Finding the biaxial strain in the (0001) plane that gives Si2Ge (P-3m1) a target minimum optical phonon frequency

Task: find the biaxial strain in the (0001) plane at which the minimum optical phonon frequency of Si2Ge (P-3m1) reaches 108 cm⁻¹, within 1 cm⁻¹. Each run calculates the minimum optical phonon frequency with Tersoff in LAMMPS 22 Jul 2025. Only the settings -2, -1, 0, +1 and +2 % are available for runs.

The first run, at 0 %, gives 113 cm⁻¹. This is too high, and one run does not show which way to go, so a second run is made at +2 %. It gives 108 cm⁻¹. This meets the target 108 cm⁻¹ within the tolerance. The search ends here, after two runs.